The question is which of 10 crystals that contain barium has a density of states near the Fermi level of 0.549 states/eV per atom, within 0.010 states/eV per atom. I calculated the density of states near the Fermi level with PBEsol in GPAW 26.7.0, one candidate at a time. For each candidate, the mean nearest-neighbour distance is already available from earlier calculations:

```
candidate          mean nearest-neighbour distance (Å)
BaZrN2 (R-3m)                                    2.399
Ba2CuWO6 (I4/mmm)                                2.102
BaSiBH (P3m1)                                    1.790
BaSi (Cmcm)                                      2.920
BaTaNb2O6 (Cm)                                   2.024
BaAg2Pb (R-3m)                                   3.006
BaNbMnAs2 (I-4m2)                                2.708
BaAlAuH6 (F-43m)                                 1.969
BaSb2 (P6/mmm)                                   3.215
BaGe (Cmcm)                                      3.013
```

Earlier results for crystals that contain barium show that a larger mean nearest-neighbour distance mostly goes with a higher density of states near the Fermi level, so that's a useful guide for picking the next candidate.

1. First up: BaSiBH, with a density of states near the Fermi level of 0.093 states/eV per atom.
2. Too low means going to a larger mean nearest-neighbour distance. For BaSb2 (mean nearest-neighbour distance 3.215 Å) the result is 0.549 states/eV per atom.

This crystal fits 0.549 states/eV per atom, which means the search is over after two runs.